At which share of Sn replaced by Pb does NbCoSn (half-Heusler) have a density of 9.4 g/cm³, within 0.1 g/cm³? This is determined with PBEsol calculations in VASP 6.6.1. Calculations can be set up at 0, 25, 50, 75 and 100 % and at no other settings.

The search begins at 75 %, with a result of 10.6 g/cm³. The result exceeds the target. A second run at 100 %, to find the direction, gives 11.2 g/cm³. A straight-line estimate gives about 25 %. The nearest setting, 25 %, yields 9.4 g/cm³. That meets the target within the tolerance. The search stops here after three runs.